There are 11 candidates, all crystals that contain barium. The goal is a formation energy of -2.7286 eV/atom, with a tolerance of 0.0800 eV/atom. Calculations use PBE in SIESTA, one crystal at a time.

Earlier calculations give the volume per atom of each candidate:

```
candidate    structure  volume per atom (Å³)
Ba2SrTi3O9        Cmmm                12.742
BaCd3O4          Pm-3m                15.879
BaHf2PbO6       P4/mmm                14.656
BaSnSO2         P4/mmm                18.762
BaCaZr2O6           Pm                14.864
Ba2Au3Sb3O8        R32                16.817
Ba3Ta2O8          R-3m                18.057
BaWO4           I4_1/a                17.463
BaSrCuO3          Imm2                16.347
Ba2TiSnO6       P4/mmm                13.981
BaSrTi2O6         Pmm2                12.796
```

Among crystals that contain barium, a larger volume per atom mostly goes with a higher formation energy. Earlier results show this. The choice of candidate follows it.

1. Candidate one is Ba2Au3Sb3O8. Result: -1.0458 eV/atom.
2. The value lies above the target. A candidate with a smaller volume per atom is needed. Ba2SrTi3O9, at 12.742 Å³, gives -3.3330 eV/atom.
3. A straight line through the last two results puts the target at a volume per atom of about 13.819 Å³. Of the remaining candidates, Ba2TiSnO6 comes nearest, at 13.981 Å³. It gives -2.6822 eV/atom.

This is the crystal sought. The search ends.